This entry records a search among 11 crystals that contain magnesium for one with a Young's modulus of 39 GPa, within 2 GPa. Candidates are calculated one after another with PET-MAD-S 1.6, using UPET 0.3.1. The volume per atom of each candidate, known from earlier calculations, is listed below.

```
candidate           volume per atom (Å³)
Mg2Zn2TeSe3 (P3m1)                 26.07
Mg3CdSeS3 (Amm2)                   24.18
Ca3MgC4N8 (R-3m)                   13.64
MgH2 (rutile)                       9.99
MgAlSe2I (P2/m)                    27.69
Mg2ZnCd2HgTe6 (C2)                 33.51
MgO (P6_3/mmc)                     11.00
MgZnCdHgTe4 (Aem2)                 33.05
MgCu4S5 (I-4)                      18.19
BaSrMg4As4 (P-3m1)                 26.05
Mg5Al2 (C2/m)                      21.10
```

Earlier results for crystals that contain magnesium show that those with a larger volume per atom mostly have a lower Young's modulus, which guides the choice of candidate.

1. Starting with Mg3CdSeS3, the result is 51 GPa.
2. Since this lies above the target, the next candidate is Mg2Zn2TeSe3, with a larger volume per atom of 26.07 Å³. It gives 53 GPa.
3. Mg2Zn2TeSe3 goes against the expected trend, moving the result away from the target. Other factors besides the volume per atom must matter. As the result is too high, the search moves to a larger volume per atom, choosing MgAlSe2I (27.69 Å³). This gives 50 GPa.
4. Too high, so MgZnCdHgTe4 is chosen next for its larger volume per atom of 33.05 Å³. Its result is 42 GPa.
5. This is too high, so a crystal with a larger volume per atom is tried next: Mg2ZnCd2HgTe6, whose volume per atom is 33.51 Å³. It gives 39 GPa.

The search is complete after five runs, as this is the crystal sought.